### Determination of the biaxial strain in the (111) plane at which MgO (rock salt) attains a specified birefringence

This entry documents a search for the biaxial strain in the (111) plane at which MgO (rock salt) attains a birefringence of -0.0113 (tolerance 0.0010), using PBEsol in VASP. Results exist for the settings -1.5, 0, +1.5 and +3 % only. Intermediate settings were not computed.

The first run, at 0 %, gives 0.0000. As the result exceeds the target and its dependence is not yet known, a further run is made at +3 %. It gives -0.0153. With the target enclosed by the runs at 0 % and +3 %, the next calculation is at +1.5 %, which gives -0.0081. No setting meets the tolerance. The target of -0.0113 lies between the results for the neighbouring settings +1.5 % and +3 %, but neither is close enough. The closer of the two is +1.5 %, with -0.0081. A straight line between the two results reaches the target at about +2.2 %.